**A crystal with a specified longitudinal speed of sound from among crystals that contain arsenic**

Calculations with the unnamed code at the PBEsol level were carried out candidate by candidate to find which of 8 crystals that contain arsenic has a longitudinal speed of sound of 12.9 km/s within 0.2 km/s.

Earlier calculations provide the mean nearest-neighbour distance for every candidate, as summarized below.

| candidate | structure | mean nearest-neighbour distance (Å) |
|---|---|---|
| Ca3Ag3AsP2 | P3 | 2.736 |
| B6AsN5 | P31m | 1.623 |
| Al2Ga2SbAs3 | Amm2 | 2.479 |
| AuSnAs | C2 | 2.542 |
| Ba2Ag2BiAs | P-6m2 | 2.992 |
| B5SbAs3P | R3m | 2.047 |
| AlIn2BiAs2 | Cm | 2.576 |
| AlAs | wurtzite | 2.455 |

The choice among the candidates is guided by earlier results for crystals that contain arsenic, in which a larger mean nearest-neighbour distance mostly came with a lower longitudinal speed of sound.

Calculated first, AlAs has a longitudinal speed of sound of 5.8 km/s.

Since the result falls short of the target, we moved to a smaller mean nearest-neighbour distance and calculated B6AsN5 (1.623 Å), obtaining 12.8 km/s.

This matches the target of 12.9 km/s within the tolerance, so this crystal is the one in question.